Question: what share of Te replaced by S gives SiSbTe3 (R-3) a reflectance at 589 nm of 37.0 %, within 0.6 %? Runs at several settings with r2SCAN+D3(BJ) in VASP 6.6.1 answer it. The available settings are 0, 33.3, 50, 83.3 and 100 %. Runs at other values are not possible.

We start at 33.3 % and obtain 44.7 %.

That is higher than wanted, but from one run the direction is unclear. A run at 50 % gives 43.9 %.

The value came closer but is still short of the target, so we continue to 100 % and get 35.5 %.

Drawing a straight line through the last two points puts the target near 91 %. We run at 83.3 %, the closest setting, and get 38.4 %.

Since 83.3 % and 100 % are adjacent settings and the target 37.0 % lies between their results, the search cannot go further. Neither result is within the tolerance. The closer is 83.3 %, giving 38.4 %. A linear estimate between the two places the target at roughly 91 %.